### Determination of the pressure that gives SnSiO4 (Pmmm) a specified minimum direct gap

The search concerns SnSiO4 (Pmmm) and asks which pressure brings its minimum direct gap to 4.10 eV, within 0.10 eV. The answer is obtained from HSE06@PBE calculations in GPAW. The crystal structures had been relaxed with PBE beforehand. Calculations are available only at 0, 5, 10 and 20 GPa.

The search begins at 20 GPa, where the result is 4.31 eV. A value that is too high at the very edge of the range leaves only one direction open. Accordingly, 10 GPa is tried next, with a result of 3.83 eV. No available setting meets the target. The results for the adjacent settings 10 GPa and 20 GPa bracket 4.10 eV, yet both fall outside the tolerance. The nearest result is that of 20 GPa, namely 4.31 eV, and a straight line between the two results reaches the target at roughly 15.6 GPa.